We are given 11 crystals of three elements and need one with a maximum zone-centre phonon frequency without LO shift of 595 cm⁻¹, to within 20 cm⁻¹. Candidates are calculated one by one using PET-OMAD-S in UPET.

The bulk modulus of each candidate is known from earlier calculations and is listed in the table below.

| candidate | structure | bulk modulus (GPa) |
|---|---|---|
| CaSnO3 | cubic perovskite | 157 |
| Sc3GaGe | Pm-3m | 64 |
| TaMo3N4 | P2/m | 340 |
| AlCu2Ag2 | I4mm | 121 |
| K3W4O12 | Im-3m | 217 |
| Ti3SiGe2 | P6_3/mmc | 115 |
| ZrPdSn | half-Heusler | 123 |
| ZnHgSe2 | R3m | 55 |
| Mg3ZnSe4 | R-3m | 66 |
| AlWB | Cmcm | 221 |
| SrCa3S | Pm-3m | 24 |

To guide the choice, we use a trend from earlier results for crystals of three elements: those with a higher bulk modulus mostly have a higher maximum zone-centre phonon frequency without LO shift.

We begin with SrCa3S and obtain 226 cm⁻¹. To bring the value up, the next candidate has a higher bulk modulus: ZrPdSn (123 GPa). It returns 193 cm⁻¹. Here the rule of thumb fails: ZrPdSn lies further from the target, so more than bulk modulus matters. The search proceeds. To bring the value up, the next candidate has a higher bulk modulus: TaMo3N4 (340 GPa). It returns 608 cm⁻¹. With this crystal the search ends after three runs.